From 10 crystals of space group I4/mmm, a crystal is to be identified whose Fermi velocity is 4.96 ×10⁵ m/s, within 0.20 ×10⁵ m/s. The Fermi velocity is obtained one candidate at a time from optB88-vdW calculations in SIESTA. For each candidate, the already known mean atomic mass is listed below.

| candidate | mean atomic mass (u) |
|---|---|
| ZrH2 | 31.1 |
| CsO2 | 55.0 |
| VSi2 | 35.7 |
| SrSi2 | 47.9 |
| NbSi2 | 49.7 |
| Cd2Pd | 110.4 |
| TaSi2 | 79.0 |
| PdBi2 | 174.8 |
| In2Pd | 112.0 |
| TiGa3 | 64.3 |

Earlier results for crystals of space group I4/mmm show that those with a higher mean atomic mass mostly have a higher Fermi velocity. This guides the choice of candidates. Starting with TaSi2, the calculated Fermi velocity is 7.49 ×10⁵ m/s. As the value exceeds the target, the next candidate should have a lower mean atomic mass. This is VSi2, at 35.7 u, which gives 4.89 ×10⁵ m/s. This crystal is therefore the one sought, and the search ends.